## Search among crystals that contain zirconium for a crystal with a given transverse speed of sound

Calculations with PBEsol in the unnamed plane-wave code were run on one candidate at a time to find which of 14 crystals that contain zirconium had a transverse speed of sound of 4.02 km/s, within 0.08 km/s. The candidates and their known mean atomic mass were as follows.

<table>
<tr><th>candidate</th><th>structure</th><th>mean atomic mass (u)</th></tr>
<tr><td>ZrHf2TiN4</td><td>C2/m</td><td>69.0</td></tr>
<tr><td>Zr3HfCN3</td><td>Pm-3m</td><td>63.3</td></tr>
<tr><td>ZrTi2VN4</td><td>P4/mmm</td><td>36.7</td></tr>
<tr><td>ZrTaB2</td><td>P4/mmm</td><td>73.4</td></tr>
<tr><td>Ba3ZrSn2O9</td><td>P-3m1</td><td>59.0</td></tr>
<tr><td>ZrNbRuC</td><td>P-6m2</td><td>74.3</td></tr>
<tr><td>ZrTiWSi6</td><td>P2</td><td>54.6</td></tr>
<tr><td>Zr3C2N</td><td>P-3m1</td><td>52.0</td></tr>
<tr><td>ZrHfNb2N4</td><td>I-4m2</td><td>63.9</td></tr>
<tr><td>ZrPd7As2</td><td>I4/mmm</td><td>98.6</td></tr>
<tr><td>ZrHf3Al2C2</td><td>P3m1</td><td>88.1</td></tr>
<tr><td>MgZrAl2O6</td><td>P4/mmm</td><td>26.5</td></tr>
<tr><td>ZrHfNb2N4</td><td>P3m1</td><td>63.9</td></tr>
<tr><td>ZrNb2VN4</td><td>P3m1</td><td>48.0</td></tr>
</table>

Among crystals that contain zirconium, a higher mean atomic mass had mostly gone with a lower transverse speed of sound in earlier results, and the choice was guided by this.

ZrTaB2 was calculated first and gave 3.74 km/s.

The value was too low. The search moved to a lower mean atomic mass with ZrHf2TiN4 (69.0 u), which gave 4.01 km/s.

The tolerance was met with this crystal, and the search ended.